Goal: an electron affinity of 1.277 eV (tolerance 0.002 eV) for BaHCl (P4/nmm), by adjusting the thickness of a film with (100) faces. Method: PBE in ABINIT. Only the settings 4.4, 6.6, 8.8 and 11.1 Å are open to me for calculations.

At 8.8 Å, the first result was 1.282 eV. The value is above the target. To find the direction, I tried 4.4 Å, which gave 1.663 eV. Wrong direction. The run at 11.1 Å, on the other side, gave 1.276 eV. The result lies within the tolerance of the target, so no further runs are needed.